Here we search for the biaxial strain in the (0001) plane that gives ZrHf3Se4S4 (P3m1) a density of 6.31 g/cm³, to within 0.01 g/cm³. The calculations are done with PET-OMat-S+D3(BJ), using UPET 0.3.1. To answer this, we work with a short list of settings: 0, +0.8, +1.6 and +2.4 %. No other settings can be used for the runs.

We begin at +0.8 %. This first run gives 6.37 g/cm³. At this point the result is too high. Here a basic fact helps us: stretching a crystal usually lowers its density. Following it, we choose +2.4 % for the next run and obtain 6.24 g/cm³. A linear estimate from the last two runs puts the target at about +1.54 %. The nearest setting we can use is +1.6 %, which gives 6.31 g/cm³. We have reached 6.31 g/cm³ within the tolerance, and the search ends here.

The following table gathers the runs we have just walked through, from first to last.

```
strain (%)  density (g/cm³)
0.8                    6.37
2.4                    6.24
1.6                    6.31
```